We have 17 crystals of three elements and want one with a maximum zone-centre phonon frequency without LO shift of 356.4 cm⁻¹, within 30.0 cm⁻¹. The maximum zone-centre phonon frequency without LO shift is calculated for one candidate at a time, with PBE using VASP.

The following table shows the bulk modulus of the candidates, as found in earlier calculations.

```
candidate	structure	bulk modulus (GPa)
Mg2ZrO4	spinel	142.1
Ga3InN4	P-43m	155.2
Al5Ni2Cu3	P4/mmm	135.8
ZrGeO4	P2_1/c	194.7
Al4As3P	P3m1	70.8
Al3PN2	Cmc2_1	141.3
HgZnTe2	P6_3mc	37.5
Li2LaAl	Heusler	40.5
BPC2	P222_1	250.7
Ga2AsP	R3m	67.8
YGaN2	P3m1	118.5
In4Se3S3	R32	62.5
B4P3N	R3m	180.4
Li3AgO3	P4_2/mnm	73.8
Ca3SbAs	Pmm2	28.1
CoNiCu	I4mm	174.5
MgCd4Se5	R3m	45.1
```

Among crystals of three elements, earlier results show a general pattern: where the bulk modulus is higher, the maximum zone-centre phonon frequency without LO shift is mostly higher as well. This helps guide the search.

Our first choice is In4Se3S3, and its maximum zone-centre phonon frequency without LO shift turns out to be 267.6 cm⁻¹. That is too low, so the next candidate should have a higher bulk modulus: Li3AgO3, at 73.8 GPa. It gives 585.7 cm⁻¹. This is too high, so a crystal with a lower bulk modulus comes next: Ga2AsP, with 67.8 GPa. It gives 337.4 cm⁻¹. So the answer is Ga2AsP, with a value of 337.4 cm⁻¹. The search needed three runs.